This search asks which strain along [100] under uniaxial stress gives Fe2Co2BC (Pm) a transverse strain of 1.3 %, to within 0.1 %. Each step is a PBEsol calculation in VASP. Each candidate setting must come from this list: -3, -1.5, +1.5 and +3 %.

A first calculation at +1.5 % yields -0.6 %.

The current value is too low. It is known that a crystal that is stretched in one direction usually shrinks across it, so the search shifts to -3 % and finds 1.3 %.

This result lies close enough to the target of 1.3 %, and the search ends after two runs.